The task is to find the biaxial strain in the (001) plane at which the volume per atom of Ge3Sn2 (Cm) reaches 28.11 Å³, within 0.04 Å³. Calculations with PBEsol in VASP answer this. Calculations are available only at 0, +0.75, +1.5 and +2.25 %.

A first calculation at 0 % yields 27.32 Å³.

A result that is too low calls for a change of setting. The change is chosen because stretching a crystal usually gives it more volume. +0.75 % is taken next. It yields 27.58 Å³.

The last two runs define a straight line. It meets the target at about +2.28 %. The next run is at +2.25 %, the nearest available setting, and gives 28.10 Å³.

This value is close enough to the target. The search is complete.